Finding the biaxial strain in the (001) plane that gives GaAgSe2 (I-42d) a chosen volume per atom

Our task is to find the biaxial strain in the (001) plane at which GaAgSe2 (I-42d) has a volume per atom of 24.46 Å³, within 0.02 Å³. Calculations with PBEsol, run in GPAW, will answer it. The choice is restricted to 0, +1.5, +3 and +4.5 %, since these are the only settings at which a run can be made.

We begin at +1.5 % and obtain 24.63 Å³.

So far the value is too high. Physics gives a clear hint here: stretching a crystal usually gives it more volume. Following that hint, we move to 0 % and obtain 24.46 Å³.

The search is finished, since this value is close enough to 24.46 Å³. It took two runs.